The target is a uniaxial stress of 3.5 GPa for ZnGeO3 (R-3), within 0.4 GPa, and the setting to find is the strain along [1-100] under uniaxial stress. The runs used PBE in VASP 6.6.1. We can only run the calculations at -2, -1, +1 and +2 %.

The first setting is +1 %. The result is 2.0 GPa. The value so far is too low. Since more stretching needs more tensile stress, the next run was +2 %, which gave 3.7 GPa. The result is within the tolerance. The search is finished after two runs.